This workflow looks for the thickness of a film with (110) faces that brings the minimum direct gap of CdSe (zinc blende) to 1.476 eV, allowing a deviation of 0.030 eV, and answers the question with PBEsol calculations in VASP. Calculations are limited to a fixed set of settings, namely 4.3, 6.5, 8.6 and 10.8 Å.

The search begins at 8.6 Å, where the calculation gives 1.354 eV. This is too low, and a single run does not show which way the setting should move, so a second run follows at 6.5 Å. It gives 1.464 eV. Since the result falls inside the tolerance, the search is complete after two runs.